Using SevenNet-0 in SevenNet, we searched for the biaxial strain in the (0001) plane at which MgZn2CdS4 (P3m1) has an in-plane stress of 0.9 GPa, within 0.2 GPa. Only -2, -1, +1 and +2 % are available as settings for the runs.

Starting at -1 %, we obtain -1.1 GPa. The current result is too low. Because more stretching needs more tensile stress, the search moved to +1 %, which gave 1.0 GPa. This is within the tolerance, and the search ends. The exact value of 0.9 GPa corresponds to about +0.90 %, interpolated between the runs.